### Pressure needed for the target density of Al4NiRhMo2 (R-3m)

We look for the pressure at which Al4NiRhMo2 (R-3m) has a density of 7.214 g/cm³, within 0.020 g/cm³. All runs use PBE in VASP 6.6.1. Only the settings 0, 4, 8 and 12 GPa are available for runs.

The first result, at 0 GPa, is 6.781 g/cm³.

So far the result is too low, and pressure raises the density. The search therefore moves to 4 GPa, giving 6.940 g/cm³.

The last two runs, joined by a straight line, point to about 10.9 GPa. The nearest setting available is 12 GPa, which gives 7.226 g/cm³.

This is within tolerance of the target, so the search ends.